For Ga2In2As3P (C2), the volume per atom is to be brought to 24.56 Å³, within 0.20 Å³, by varying the share of As replaced by Sb. Calculations with PET-MAD-S 1.6+D3(BJ) in UPET supply the values. Runs can be performed at 0, 33.3, 66.7 and 100 % and at no other settings.

Run one is made at 33.3 % and gives 25.78 Å³. Since the value is too high and one run cannot indicate the direction, 100 % is tried next and gives 28.79 Å³. A straight line through the last two runs reaches the target at about 6 %. The nearest available setting is 0 %, which gives 24.42 Å³. This meets the tolerance. The search is complete.